We want to find the biaxial strain in the (001) plane at which In2ICl (Amm2) has a band gap of 1.088 eV, give or take 0.010 eV. The runs use LDA (VWN) in FLEUR. Structure relaxation was done in an earlier step, using rVV10. The set of settings that can be run is fixed to 0, +1.2, +2.4 and +3.6 %.

To begin, we calculate at +2.4 %. The result is 1.174 eV.

Too high so far. A second run at +1.2 % will show which direction to take, and it gives 1.089 eV. That is close enough to 1.088 eV, and the search ends after two runs.